Using PET-MAD-S 1.6 in UPET 0.3.1, we look for the pressure at which Y2PF3 (Cmmm) has a lattice parameter c of 3.96 Å, give or take 0.01 Å. Calculations are only available at the following settings: 0, 2, 4 and 6 GPa.

To begin with, we calculate at 0 GPa and get 4.16 Å.

With the value too high at this point, the physics helps: pressure usually shortens the lattice parameters. Following that, the next setting is 2 GPa, which gave 4.09 Å.

From a straight line through the two latest points, the target should lie near 5.7 GPa. At 6 GPa, the nearest available setting, we get 3.95 Å.

That is inside the tolerance for a target of 3.96 Å, so we stop after three runs.